# Finding the biaxial strain in the (001) plane that gives TiNbRu2 (Pmma) a chosen strain normal to the plane

This search looks for the biaxial strain in the (001) plane that gives TiNbRu2 (Pmma) a strain normal to the plane of -1.052 % ± 0.200 %. The runs are made with PBE in VASP. Runs are possible only at -2, -1, +1 and +2 %.

At +2 %, the first calculation gives -2.013 %. So far the value is too low. It is known that a crystal that is stretched in a plane usually gets thinner across it. This points to +1 % as the next setting. The result is -1.010 %. The result is close enough to the target. No further runs are needed. An exact value of -1.052 % would lie at about +1.04 %, by interpolation between the runs.